## Finding a chosen mean nearest-neighbour distance in one of the crystals of three elements

Which of 14 crystals of three elements has a mean nearest-neighbour distance of 1.9998 Å, within 0.0300 Å? The mean nearest-neighbour distance is calculated for one candidate at a time, with PBEsol in SIESTA 5.4.2. The table lists the mean atomic mass of all candidates, known beforehand.

```
candidate  structure  mean atomic mass (u)
SiGe3C2     P6_3/mmc                  45.0
TaNb2C3         Cmmm                  67.1
Hg5Te4Se         R3m                 159.2
AlIn3P4          R3m                  61.9
K2WO4           C2/m                  46.6
Ti2NbAl6        C222                  38.9
SiGe3Pb2        P3m1                 110.1
ZrHf5C6         C2/m                  88.0
LaGa2Ni         Cmmm                  84.3
NiCuRh2           Cm                  82.0
CdTiO3           R-3                  41.7
Mg2CdO3           R3                  34.8
KAsF6           R-3m                  28.5
ZnCo2Si       P4/mmm                  52.8
```

Guide for this search: among crystals of three elements, those with a higher mean atomic mass mostly have a larger mean nearest-neighbour distance. This comes from earlier results.

Candidate 1 is LaGa2Ni. The calculated mean nearest-neighbour distance is 2.6106 Å. The result is above the target. KAsF6 has a lower mean atomic mass (28.5 u) and is tried next. It gives 1.9145 Å. Drawing a straight line through the last two results gives a mean atomic mass of about 35.3 u. Mg2CdO3, at 34.8 u, is the nearest candidate left. Its result is 2.0103 Å. This crystal fits. The search is complete after three runs.